# Search over pressure for a target mean nearest-neighbour distance of TiTaWN3 (Pm)

The aim is to find the pressure at which TiTaWN3 (Pm) has a mean nearest-neighbour distance of 2.1434 Å, within 0.0004 Å. Each run is a MACE-MPA-0 calculation in MACE 0.3.16. The choice of setting is restricted to 0, 1.5, 3 and 4.5 GPa.

The first run, at 1.5 GPa, gives 2.1489 Å. Because pressure usually brings the atoms closer together, a value that is too high calls for a move toward 3 GPa. That run gives 2.1461 Å. A straight line through the last two runs reaches the target at about 4.4 GPa. The nearest available setting is 4.5 GPa, which gives 2.1433 Å. This matches the target within tolerance. Three runs in total.